I searched 13 crystals that contain fluorine for a band gap of 7.07 eV, allowing 0.20 eV. The calculations were made with PBE in VASP, one candidate after another. The table below lists the formation energy of each candidate, as known from earlier calculations.

| candidate | formation energy (eV/atom) |
|---|---|
| AlF3 (ReO3 type) | -3.540 |
| BaZnNF (P4/nmm) | -1.483 |
| BaCaF4 (P4/mmm) | -3.868 |
| CuSnPF (P4/mmm) | -0.669 |
| Li2AgF3 (I4/mmm) | -2.143 |
| Sr2NF (R-3m) | -1.861 |
| KF (rock salt) | -2.720 |
| CdPbF4 (R-3m) | -2.268 |
| CaF2 (fluorite) | -3.931 |
| Cs4HI2F (Cmmm) | -1.464 |
| RbKGeF6 (P3m1) | -2.739 |
| CaPbF4 (R-3m) | -3.142 |
| LuYSe2F2 (R-3m) | -2.847 |

The search was guided by a trend seen in earlier results for crystals that contain fluorine, namely that a higher formation energy mostly comes with a smaller band gap. The first candidate was LuYSe2F2, for which the band gap came out as 1.87 eV. This value is too low. A lower formation energy was called for, so I chose CaF2, at -3.931 eV/atom, which gave 7.11 eV. This result, 7.11 eV for CaF2, is within the tolerance, so the search ended after two runs.